Band gap as a selection criterion for crystals that contain nitrogen

A crystal is sought among 13 crystals that contain nitrogen whose band gap lies within 0.1 eV of 4.2 eV. The candidates are calculated in turn with r2SCAN, run in VASP.

The table below gives the mean nearest-neighbour distance of every candidate, taken from earlier calculations.

| candidate | structure | mean nearest-neighbour distance (Å) |
|---|---|---|
| Ca6PbBiN2 | Fm-3m | 2.653 |
| Y3GaN4 | Pm | 2.126 |
| LaCN2Cl | P2_1/m | 1.854 |
| AlCdNO | Pmc2_1 | 1.922 |
| ZrHfRu2N4 | P2/m | 2.190 |
| Mg3ZnC4N8 | C2 | 1.424 |
| Al6AsN5 | P31m | 1.936 |
| CdCo3N | Pm-3m | 2.072 |
| GeSnN2 | R-3m | 2.299 |
| GeSnN2 | I-42d | 2.040 |
| ZrHfMoN3 | P3m1 | 2.208 |
| Hf2SN2 | P6_3/mmc | 2.245 |
| YAl2InN4 | P2/m | 2.142 |

For crystals that contain nitrogen, earlier results suggest that a larger mean nearest-neighbour distance usually comes with a smaller band gap, so the choice follows that trend.

For Hf2SN2, chosen first, the result is 1.2 eV.

The result is below the target. The next candidate should have a smaller mean nearest-neighbour distance, and LaCN2Cl (mean nearest-neighbour distance 1.854 Å) gives 3.7 eV.

Since the value falls short of the target, we turn to a crystal with a smaller mean nearest-neighbour distance, Mg3ZnC4N8 (1.424 Å). Its result is 4.3 eV.

Since this value is within the tolerance of the target, the crystal is the one sought, found after three runs.